Screening of crystals of space group P4mm that contain nitrogen for a target mean nearest-neighbour distance

This section searches 12 crystals of space group P4mm that contain nitrogen for one with a mean nearest-neighbour distance of 2.1956 Å to within 0.0060 Å, calculating the mean nearest-neighbour distance of each candidate in turn with PBEsol in VASP. Candidates and their known mean atomic mass:

```
candidate     mean atomic mass (u)
HfNb5CN5                        60
In3Cu3Bi2N2                     98
ScAl2InN4                       34
YSc4GaN6                        35
Sc2Al2GaInN6                    34
CrAlW2N2                        79
ZrNbCN                          53
HfNb2WN2                        96
YAlInN3                         45
Sr2TaGaN4                       60
Hf3Nb3CN5                       75
Ta3WMo4N4                       97
```

In earlier results for crystals of space group P4mm that contain nitrogen, mean atomic mass and mean nearest-neighbour distance mostly rise together, with a higher mean atomic mass corresponding to a larger mean nearest-neighbour distance. Candidates are chosen accordingly. First, HfNb5CN5 is calculated, giving 2.1697 Å. This is too low, so a crystal with a higher mean atomic mass is next: Hf3Nb3CN5, with a mean atomic mass of 75 u. It gives 2.1951 Å. This is within the tolerance of the target, so this crystal is the one sought.